In this example we search 15 crystals that contain sulfur for one with a density of 7.43 g/cm³, within 0.20 g/cm³. Each candidate's density is calculated in turn with PET-OMAD-S in UPET 0.3.1. For every candidate we already know the mean atomic mass, as shown in the following table.

```
candidate,mean atomic mass (u)
Tl2Ni3S2 (R-3m),92.7
Pb4TeS3 (R-3m),131.6
SiS2 (rutile),30.7
MgBeS4 (P2_1/c),26.9
Cd8SeS7 (P3m1),75.2
BeSO4 (I-4),17.5
K3SbS4 (I-43m),45.9
TaInS2 (P-6m2),90.0
MgZn2CdS4 (I-42m),49.5
GaAgSnS4 (I-4),60.6
LaSO (Cmce),62.3
TiSiS4 (Cmmm),34.0
Li3NbTe2S2 (Cmm2),54.1
WSO6 (P4mm),39.0
MgAl2S4 (spinel),29.5
```

For crystals that contain sulfur, earlier results suggest that the density is mostly higher where the mean atomic mass is higher. This is our guide in choosing the next candidate.

Our first calculation is for Pb4TeS3, and it gives 7.94 g/cm³.

We are above the target, so we go to Tl2Ni3S2, whose mean atomic mass is lower at 92.7 u. This gives 9.28 g/cm³.

For Tl2Ni3S2, the result moved away from the target, not towards it. The mean atomic mass clearly does not tell the whole story, so the search goes on. Since the value is too high, we look for a lower mean atomic mass. LaSO has 62.3 u, and its result is 5.39 g/cm³.

A straight line through the last two results puts the target at a mean atomic mass of about 78.2 u. Of the crystals left, Cd8SeS7 comes nearest, with 75.2 u, and it gives 4.96 g/cm³.

Against the rule of thumb, Cd8SeS7 takes us further from the target. This shows that mean atomic mass is not the only thing that matters, but we continue. Since the value is too low, we look for a higher mean atomic mass. TaInS2 has 90.0 u, and its result is 7.42 g/cm³.

That is close enough to the target of 7.43 g/cm³, so the search ends with this crystal.